How the pressure can be chosen to give Ni3AgSn2Sb (Cm) a set change in volume per atom

The question for Ni3AgSn2Sb (Cm) is this: at which pressure does its change in volume per atom come to -5.6 %, within 0.3 %? Calculations with WC in SIESTA 5.4.2 will tell us. In answering this, we are restricted to the settings at which a run can be made, namely 4, 8, 12 and 16 GPa.

Starting at 12 GPa, we obtain -8.0 %. That lies below the target. With only one run we do not yet know which way to move, so we add a run at 4 GPa, which yields -3.1 %. A straight line through the last two runs reaches the target at about 8.1 GPa. The nearest available setting is 8 GPa, which gives -5.7 %. Since this is within the tolerance of the target, the search ends at this point.